## Selecting from point defects in crystals that contain titanium by change in volume per atom

Aim: among 13 point defects in crystals that contain titanium, find one with a change in volume per atom of −1.280 %, within 0.200 %. Candidates are calculated one by one with r2SCAN+D3(BJ) in VASP.

Candidates and their distance to the site's neighbours from prior calculations:

| candidate | crystal structure | defect | mean distance to neighbours (Å) |
|---|---|---|---|
| HfTiS4 | P3m1 | In-doped, cell of 24 atoms | 2.5901 |
| TiWMoS6 | P3m1 | 16.7% As | 2.5539 |
| TiMoTe2Se2 | P3m1 | Br-doped, cell of 24 atoms | 2.6505 |
| TiPt3Se7S | Pm | 7.14% Br | 2.6549 |
| TiCl3 | R-3 | 12.5% Sn | 2.7190 |
| TiSnS4 | P-3m1 | In-doped, cell of 24 atoms | 2.5924 |
| HfTiTe2Se2 | Pm | Cl-doped, cell of 24 atoms | 2.6438 |
| TiTe2 | CdI2 type | Zr-doped, cell of 27 atoms | 2.8584 |
| TiMoSe2S2 | P3m1 | 25% As | 2.5126 |
| TiSe2 | CdI2 type | As-doped, cell of 27 atoms | 2.5286 |
| TiSn2Se6 | P-3m1 | As-doped, cell of 36 atoms | 2.7077 |
| TiMoSeS3 | P3m1 | Bi-doped, cell of 24 atoms | 2.7252 |
| TiPtS4 | P-3m1 | N-doped, cell of 24 atoms | 1.9425 |

For point defects in crystals that contain titanium, distance to the site's neighbours and change in volume per atom have mostly risen together in earlier results: a larger distance to the site's neighbours, a larger change in volume per atom. Candidates are picked accordingly.

1. Run 1: In-doped TiSnS4. Result 0.786 %.
2. Since the value is above the target, As-doped TiSe2 follows, with its smaller distance to the site's neighbours of 2.5286 Å. It gives −1.332 %.

This crystal is the one sought. Search complete.